### Crystals that contain niobium screened for a given density of states near the Fermi level

Among 13 crystals that contain niobium, we looked for a crystal with a density of states near the Fermi level of 0.477 states/eV per atom, within 0.010 states/eV per atom. Each candidate was calculated separately with PBEsol in the unnamed plane-wave code.

Before the search began, we collected the mean nearest-neighbour distance of each candidate from earlier calculations, as shown in the table.

| candidate | structure | mean nearest-neighbour distance (Å) |
|---|---|---|
| NbVBC | R3m | 2.1410 |
| Ta3Nb | P4/mmm | 2.8407 |
| HfTi2NbN4 | C2/m | 2.1174 |
| Zr2HfNbN4 | P-6m2 | 2.2319 |
| Ta2Nb3CN4 | I4/mmm | 2.1663 |
| NbMnGe2 | P2_1 | 2.4901 |
| NbCuPtRu | P4mm | 2.6370 |
| ZrNb2Ru2N5 | Imm2 | 2.1370 |
| TaNbVN3 | Amm2 | 2.1439 |
| NbC | NiAs type | 2.2243 |
| Ta2NbWMo2 | Cmm2 | 2.7454 |
| NbWMo2 | Heusler | 2.7418 |
| Nb2P3 | P-6m2 | 2.3576 |

We used a trend seen in earlier results for crystals that contain niobium: a larger mean nearest-neighbour distance mostly went with a higher density of states near the Fermi level.

Ta2Nb3CN4 was taken first, and its density of states near the Fermi level came out at 0.416 states/eV per atom. That was too low, so a crystal with a larger mean nearest-neighbour distance came next: NbC, whose mean nearest-neighbour distance was 2.2243 Å. It gave 0.482 states/eV per atom. That result matched 0.477 states/eV per atom within the tolerance, so the search stopped after two runs.